We sought, among 11 crystals that contain tantalum, one with a formation energy of −2.622 eV/atom, within 0.100 eV/atom. The formation energy was calculated for one candidate at a time, using SevenNet-0 in SevenNet.

As a starting point, the following table gives the mean nearest-neighbour distance of each candidate from earlier calculations.

```
candidate           mean nearest-neighbour distance (Å)
TaMoN (P4/nmm)                                   2.2141
TaPb2BiO6 (R-3)                                  2.1716
Ta2VC3 (Immm)                                    2.1786
TaNbW2 (Pmmm)                                    2.8085
Ba3SrTa2O9 (P-3m1)                               2.1981
Ta2Ni (I4/mcm)                                   2.5792
RbLiTa2O6 (Pmm2)                                 2.0416
Ta2C (CdI2 type)                                 2.1940
TaMoCN (R3m)                                     2.1668
YScTaNbO8 (P2)                                   1.9806
Li2TaNbO6 (R3)                                   1.9500
```

Earlier results for crystals that contain tantalum show that those with a larger mean nearest-neighbour distance mostly have a higher formation energy, and this trend guided the choice of candidates.

The first candidate, TaNbW2, gives a formation energy of −0.146 eV/atom.

Next, TaMoN was chosen for its smaller mean nearest-neighbour distance of 2.2141 Å, since the previous value was too high. It yields −0.845 eV/atom.

With the value above the target, we turned to YScTaNbO8, whose mean nearest-neighbour distance is smaller at 1.9806 Å, giving −3.167 eV/atom.

Assuming a linear relation between the last two points, the target corresponds to a mean nearest-neighbour distance of roughly 2.0354 Å. Among the candidates left, RbLiTa2O6 is closest at 2.0416 Å, and it yields −2.642 eV/atom.

The search among crystals stopped here, with the sought crystal identified after four runs.